# Locating a wanted band gap among crystals of space group C2/m that contain oxygen

The search covers 10 crystals of space group C2/m that contain oxygen and seeks a band gap of 2.664 eV, within 0.100 eV, using HSE06@PBE in GPAW 26.7.0 for one candidate after another. A separate method, PBEsol, supplies the relaxed crystal structures used here. The table below gives the known mean atomic mass for all candidates.

| candidate | mean atomic mass (u) |
|---|---|
| Ca2BiSbO6 | 50.7 |
| Ag2CO3 | 46.0 |
| Ba2BiSbO6 | 70.1 |
| Zr2N2O | 45.3 |
| CaH2CClO3 | 17.2 |
| AgBiO2 | 87.2 |
| SrCa3O4 | 34.0 |
| AgAsO2 | 53.7 |
| HfGeO4 | 52.5 |
| AgSbO2 | 65.4 |

The search relies on a trend from earlier results for crystals of space group C2/m that contain oxygen: where the mean atomic mass is higher, the band gap is mostly smaller.

1. Starting with AgAsO2, the search obtains 3.014 eV.
2. The result exceeds the target. The search moves to a higher mean atomic mass and takes Ba2BiSbO6 (70.1 u), which gives 2.722 eV.

This matches the target of 2.664 eV, and the search ends after two runs.